# Search among crystals of three elements for a target maximum zone-centre phonon frequency without LO shift

It is to be determined which of 10 crystals of three elements reaches a maximum zone-centre phonon frequency without LO shift of 346.1 cm⁻¹, with a tolerance of 9.0 cm⁻¹. The calculations are run one candidate at a time in UPET 0.3.1, with PET-OMat-S. Values of bulk modulus, known for each candidate from previous calculations, are summarised in the following table.

| candidate | structure | bulk modulus (GPa) |
|---|---|---|
| Na6SiS | P-6m2 | 19.2 |
| Co5CuSn2 | Pmm2 | 141.2 |
| Co3Pd3Sb2 | P4mm | 136.8 |
| W3MoO12 | R-3 | 169.1 |
| TaAl3Ni2 | P4/mmm | 158.8 |
| CoCuAu2 | C2/m | 138.2 |
| Al2Co2Ag | R-3m | 123.9 |
| Zr2PN | R-3m | 176.7 |
| Mn3Fe3Sn2 | P4mm | 64.7 |
| ZrSn3S8 | R-3m | 36.4 |

Among crystals of three elements, a higher bulk modulus has mostly been found together with a higher maximum zone-centre phonon frequency without LO shift in earlier results. The choice of the next candidate was guided by this. CoCuAu2 is calculated first, and its maximum zone-centre phonon frequency without LO shift comes out as 217.2 cm⁻¹. With the result below the target, W3MoO12 is calculated next, as its bulk modulus of 169.1 GPa is higher. This yields 989.7 cm⁻¹. Fitting a straight line to the last two results gives a bulk modulus of about 143.4 GPa. So Co5CuSn2 is next, at 141.2 GPa. Its result is 244.9 cm⁻¹. The result is below the target. TaAl3Ni2, whose bulk modulus is higher (158.8 GPa), is calculated next, and 341.9 cm⁻¹ is obtained. The search is complete at this point. The crystal sought is this one, found after four runs.